## A screen of crystals of space group Immm for a chosen net spin moment per atom

The aim was to identify which of 11 crystals of space group Immm had a net spin moment per atom of 0.17 μB within 0.02 μB. Candidates were calculated one after the other with r2SCAN in VASP 6.6.1.

Values of the mean nearest-neighbour distance from earlier calculations were available for all candidates and are given below.

```
candidate,mean nearest-neighbour distance (Å)
Nb3VO8,2.00
RuGe3O8,1.90
CrGe2Se3,2.71
VSn3O8,1.99
Fe2MoB4,1.95
Ti3VO8,1.94
NbV2SnO8,1.97
Sr3Ni2O5,2.10
Ag2Mo,2.67
Sr3Mn2O5,2.13
TiV3O8,1.92
```

Earlier results for crystals of space group Immm showed that those with a larger mean nearest-neighbour distance mostly had a larger net spin moment per atom. This trend guided the choice of candidates.

For NbV2SnO8, calculated first, the net spin moment per atom came out as 0.25 μB. As the result was too high, RuGe3O8 followed, with a smaller mean nearest-neighbour distance of 1.90 Å. It gave 0.17 μB. This crystal was accordingly the one sought, and no further candidates were examined after two runs.